The question is which of 13 crystals of two elements has a density of 5.15 g/cm³, within 0.40 g/cm³. The density is calculated for one candidate at a time with r2SCAN in VASP. The candidates are listed below together with their mean atomic mass, which is known in advance.

```
candidate   structure  mean atomic mass (u)
Al2Ru           Pn-3m                 51.68
ZnS2         fluorite                 43.17
TaRu           P4/mmm                141.01
W3N4            Pm-3m                 86.79
TiO2           P2_1/c                 26.62
ZnSe            I-4m2                 72.18
PbS         NiAs type                119.63
CoRu3      Cu3Au type                 90.54
FeAu             R-3m                126.41
GdZn        CsCl type                111.31
SnTe        NiAs type                123.16
Zr2Au          I4/mmm                126.47
SiC                P1                 20.05
```

The choice of the next candidate is guided by earlier results for crystals of two elements, in which a higher mean atomic mass is mostly accompanied by a higher density.

The search starts with SiC, for which the calculation gives 3.22 g/cm³. This is below the target, so a crystal with a higher mean atomic mass is taken next. The choice is ZnS2, whose mean atomic mass is 43.17 u, and it gives 3.95 g/cm³. The straight line defined by the two most recent results reaches the target at a mean atomic mass near 81.18 u. Accordingly, W3N4 is calculated next, its mean atomic mass of 86.79 u being the closest among those left. The result is 13.57 g/cm³. A straight line through the last two results puts the target at a mean atomic mass of about 48.61 u. Of the remaining candidates, Al2Ru comes closest (51.68 u), and it gives 3.40 g/cm³. On a linear estimate from the last two results, the target corresponds to a mean atomic mass of about 57.72 u. The nearest remaining candidate is ZnSe, with 72.18 u. It gives 5.27 g/cm³. The result matches the target of 5.15 g/cm³ within the tolerance, so this crystal is the one sought, found after five runs.